Adjusting biaxial strain in the (001) plane to reach a target density in AlGaO3 (Pmn2_1)

At which biaxial strain in the (001) plane does the density of AlGaO3 (Pmn2_1) reach 3.418 g/cm³, within 0.007 g/cm³? We answer this with calculations using PBEsol in VASP 6.6.1. Only the following settings can be used in a run: -1, -0.5, 0, +0.5 and +1 %.

Starting at 0 %, the calculation gives 3.381 g/cm³.
At this point the result is too low. It is known that stretching a crystal usually lowers its density. Applying this, the next setting is -1 %, and the run gives 3.453 g/cm³.
A linear estimate from the last two runs puts the target near -0.51 %. We use the closest available setting, -0.5 %. It gives 3.415 g/cm³.
No further runs are needed, because this value is within the tolerance. In total, the search took three runs.